## Determination of the strain along [001] under uniaxial stress at which Zn3HgTeS3 (Cm) attains a specified band gap

Calculations with HSE06+D3(BJ)-ATM, carried out in the unnamed plane-wave code, were used to determine the strain along [001] under uniaxial stress at which the band gap of Zn3HgTeS3 (Cm) equals 0.88 eV within 0.01 eV. The crystal structures were relaxed beforehand with PBEsol. Results exist for the settings -1.5, -0.75, 0, +0.75 and +1.5 % only. Intermediate settings were not computed.

The run at 0 %, the first of the series, gives 0.92 eV. This is above the target. Since one run does not show which direction to take, a second run is made at −0.75 %, giving 0.97 eV. A linear estimate from the last two results places the target near +0.60 %. The closest setting, +0.75 %, gives 0.89 eV. With this result the target of 0.88 eV is met within the tolerance, and the search ends.